### Which number of layers gives MoSe2 (P6_3/mmc) the wanted electron affinity

Aim: find the number of layers at which MoSe2 (P6_3/mmc) has an electron affinity of 4.36 eV, within 0.01 eV. Calculations with LDA in GPAW 26.7.0. The structures used here were first relaxed with rev-vdW-DF2. Settings that can be run are limited to 1, 2, 3 and 4 layers.

Initial setting 3 layers. Result: 4.32 eV.

Result too low, direction unknown from one point. Run at 4 layers gives 4.36 eV.

That meets the target 4.36 eV within tolerance. Search stopped after two runs.